Finding the share of Se replaced by S that gives ZnSe (zinc blende) a chosen lattice parameter a

In this example we want to find the share of Se replaced by S at which the lattice parameter a of ZnSe (zinc blende) comes to 5.435 Å, within 0.010 Å. We answer this with calculations using PBE in Quantum ESPRESSO. Only 0, 25, 50, 75 and 100 % are available as settings for the runs, and any answer must be chosen from among them.

Our first calculation, at 25 %, yields 5.660 Å.
So far the result is too high. With only one point we do not know which way the setting should move, so a second run at 75 % follows, giving 5.511 Å.
That step helped, though not enough. Going further, to 100 %, we get 5.441 Å.
The result lies within the tolerance, which means the search is finished. Reaching 5.435 Å took three runs.